Screening crystals that contain tin for a given band gap

We search 9 crystals that contain tin for a band gap of 1.56 eV, within 0.10 eV. Each candidate is calculated in turn with PBE0 in VASP. The crystal structures had been relaxed with HSE06 before these calculations. For all candidates, the mean atomic mass is known in advance. It is given below.

| candidate | structure | mean atomic mass (u) |
|---|---|---|
| SnSiO4 | I-4 | 35.13 |
| MgSn2SeS2 | I4/mmm | 67.47 |
| Mg2GeSnO6 | C2/m | 33.59 |
| ZrSiGeSnO8 | I-4m2 | 36.55 |
| SrSnO3 | I4/mcm | 50.87 |
| ZnSnP2 | I-42d | 61.51 |
| Zn2SnO4 | Cmmm | 44.78 |
| ZnSnO3 | R3c | 46.42 |
| SiGeSn2O8 | I-4m2 | 38.84 |

Earlier work on crystals that contain tin shows a trend. A higher mean atomic mass mostly comes with a smaller band gap. The next candidate is chosen with this in mind.

For ZnSnO3, the first candidate, the band gap is 3.85 eV.

The result is too high. We turn to a higher mean atomic mass and choose ZnSnP2 (61.51 u). It yields 2.32 eV.

This is too high. So a crystal with a higher mean atomic mass is next: MgSn2SeS2, with a mean atomic mass of 67.47 u. It gives 1.56 eV.

The crystal matches the target within the tolerance. The search ends.